Search over biaxial strain in the (100) plane for a set minimum direct gap of InAu7O4 (C2/m)

Goal for InAu7O4 (C2/m): find the biaxial strain in the (100) plane that gives a minimum direct gap of 0.62 eV, to within 0.01 eV. Runs are done in SIESTA at the PW91 level. Before these calculations, all structures had been relaxed using PBE. Runs can be done only at -2, -1, 0, +1 and +2 %.

Beginning with 0 %, the value comes out at 0.64 eV. Too high so far, and one run does not show which way to go. A second run at -1 % gives 0.58 eV. No setting meets the tolerance. The target of 0.62 eV lies between the results of -1 % and 0 %, which are neighbours, but neither is close enough. Closest is 0 %, at 0.64 eV. A straight line between the two results reaches the target at about -0.3 %.